GaMoAs (I4mm): setting density by biaxial strain in the (110) plane

GaMoAs (I4mm): the biaxial strain in the (110) plane that gives a density of 8.69 g/cm³ within 0.02 g/cm³ is sought. Each run uses PET-OMAD-S in UPET. We can compute at -1.6, -0.8, 0, +0.8 and +1.6 %, and at no setting in between.

Run 1: 0 %, result 8.93 g/cm³. As stretching a crystal usually lowers its density, a value that is too high calls for a step toward +0.8 %. That run gives 8.81 g/cm³. Drawing a line through the last two results gives about +1.60 %. At +1.6 % the result is 8.69 g/cm³. That meets the target of 8.69 g/cm³ within tolerance. Search closed after three runs.

Runs so far, in the order they were carried out:

| strain (%) | density (g/cm³) |
|---|---|
| 0 | 8.93 |
| 0.8 | 8.81 |
| 1.6 | 8.69 |